This search varies the biaxial strain in the (001) plane for HfTeF2 (P4/mmm). The target is an in-plane stress of −5.6 GPa, give or take 0.5 GPa. The calculations use PBEsol in VASP 6.6.1. Calculations can be done for -2, -1, +1 and +2 % and for no other setting.

The search begins with a run at +1 %, which gives 2.3 GPa.

So far the result is too high. Since more stretching needs more tensile stress, the next run uses −1 %. The result is −2.6 GPa.

By a linear estimate, the target lies at about −2.2 %. The next run is at −2 %, the nearest available setting. It yields −5.4 GPa.

The result lies within the tolerance. No further runs are needed.